# Matching a wanted maximum zone-centre phonon frequency without LO shift among crystals of space group Fmm2 that contain platinum

Using PET-OMat-S in UPET 0.3.1, we calculate the maximum zone-centre phonon frequency without LO shift of 8 crystals of space group Fmm2 that contain platinum one by one until one reaches 294.5 cm⁻¹ within 10.0 cm⁻¹.

Known volume per atom of the candidates, from earlier calculations:

| candidate | volume per atom (Å³) |
|---|---|
| Fe2NiPtB2 | 9.88 |
| Al3Cu2Pt | 14.38 |
| PtIr7 | 14.71 |
| PtRh7 | 14.31 |
| FeCoPt2B2 | 10.96 |
| CoNi2PtB2 | 9.67 |
| Fe3PtB2 | 10.04 |
| Co7Pt | 11.54 |

Among crystals of space group Fmm2 that contain platinum, a larger volume per atom has mostly gone with a lower maximum zone-centre phonon frequency without LO shift in earlier results, and the choice follows this.

The first calculation, for CoNi2PtB2, gives 501.4 cm⁻¹. This is too high, so next is a crystal with a larger volume per atom: PtRh7, with 14.31 Å³. It gives 234.6 cm⁻¹. The result is below the target, so the next candidate has a smaller volume per atom. Co7Pt, at 11.54 Å³, gives 287.7 cm⁻¹. At 287.7 cm⁻¹, Co7Pt meets the target after three runs.